## Search among crystals that contain bromine for a given minimum direct gap

The question is which of 12 crystals that contain bromine has a minimum direct gap of 1.231 eV, within 0.070 eV. The minimum direct gap is calculated with r2SCAN+rVV10 in VASP 6.6.1, one candidate after the other. Structure relaxation was done with rev-vdW-DF2 prior to the calculations listed here.

For all candidates, the mean atomic mass is known in advance:

| candidate | structure | mean atomic mass (u) |
|---|---|---|
| KInBrCl | Amm2 | 67 |
| SrSnI2Br2 | R3m | 103 |
| Ge2BrN | Pmn2_1 | 60 |
| Sn2AsBr | Pmn2_1 | 98 |
| PbBrF | P4/nmm | 102 |
| SnPbI2Br2 | R3m | 123 |
| PbBr2 | R-3m | 122 |
| Ge3SnBr8 | P-6m2 | 81 |
| GeSnI2Br2 | R3m | 101 |
| BaGeBr4 | P4/nmm | 88 |
| GePbPBr | Pmn2_1 | 98 |
| SnPbBr4 | C2/m | 108 |

Earlier results for crystals that contain bromine show that those with a higher mean atomic mass mostly have a larger minimum direct gap. This guides the choice.

1. The first candidate is SnPbBr4. Its minimum direct gap comes out as 2.503 eV.
2. This is too high. So a crystal with a lower mean atomic mass is next: KInBrCl, with 67 u. It gives 2.337 eV.
3. Above the target, so we move to a lower mean atomic mass. Ge2BrN has 60 u and gives 1.216 eV.

This is the crystal the search looked for.